**Searching crystals that contain indium for a desired minimum direct gap**

The question here is which of 9 crystals that contain indium has a minimum direct gap of 1.952 eV to within 0.060 eV. We calculate the minimum direct gap candidate by candidate with HSE06, using PySCF 2.15.1. We used structures that had previously been relaxed with r2SCAN. For guidance we list the known mean atomic mass of each candidate:

<table>
<tr><th>candidate</th><th>structure</th><th>mean atomic mass (u)</th></tr>
<tr><td>GaInSb2</td><td>P-4m2</td><td>107.02</td></tr>
<tr><td>GaInAs2</td><td>P-4m2</td><td>83.60</td></tr>
<tr><td>AlInAsP</td><td>P3m1</td><td>61.92</td></tr>
<tr><td>AlIn3Sb2As2</td><td>C2</td><td>95.60</td></tr>
<tr><td>InAlSb2</td><td>R3m</td><td>96.33</td></tr>
<tr><td>AlInCu2O4</td><td>P2/m</td><td>41.61</td></tr>
<tr><td>In4As3P</td><td>Amm2</td><td>89.38</td></tr>
<tr><td>Ga2In2AsP3</td><td>Pm</td><td>67.12</td></tr>
<tr><td>AlInSbAs</td><td>Pmm2</td><td>84.62</td></tr>
</table>

In earlier results for crystals that contain indium, candidates with a higher mean atomic mass mostly had a smaller minimum direct gap, so we let the mean atomic mass steer the search.

We begin with AlInSbAs, whose minimum direct gap comes out at 0.730 eV.

To bring the result up, we pick a crystal with a lower mean atomic mass, namely AlInCu2O4 (41.61 u), and obtain 2.218 eV.

This is too high, so we turn to a crystal with a higher mean atomic mass: AlInAsP, whose mean atomic mass is 61.92 u. It gives 1.931 eV.

This is within the tolerance of the target value, so this crystal is the one we were looking for, found after three runs.